Target: a mean nearest-neighbour distance of 2.7088 Å for CaCd2P2 (P-3m1), within 0.0030 Å. The setting varied is biaxial strain in the (0001) plane, and each run is carried out with PBEsol in VASP. The permitted settings are fixed at -2, -1, 0, +1 and +2 %, and no other values can be requested.

We start at 0 %, which gives 2.6717 Å. Because stretching a crystal usually moves its atoms apart and the current value is too low, the workflow selects +1 % as the next setting. It returns 2.6892 Å. Drawing a straight line through the two most recent points suggests about +2.1 %. The closest setting that can be used is +2 %, yielding 2.7071 Å. As this falls within the tolerance, the search is complete after three runs.